My goal was a maximum zone-centre phonon frequency without LO shift of 495 cm⁻¹ for Si2Ge (C2/m), within 2 cm⁻¹, by adjusting the strain along [100] under uniaxial stress. I did the calculations in GPAW at the PBEsol level. Any run I do has to be at one of 0, +1.2, +2.4 and +3.6 %, as no other settings are possible.

Starting at +1.2 %, I got a value of 492 cm⁻¹.

Since the value was too low and one run says nothing about the direction, I checked 0 % too and found 500 cm⁻¹.

I ended without a setting that works. 0 % and +1.2 % are adjacent settings whose results bracket 495 cm⁻¹, yet both miss the tolerance. +1.2 % comes closest at 492 cm⁻¹, and interpolating linearly puts the target near +0.8 %.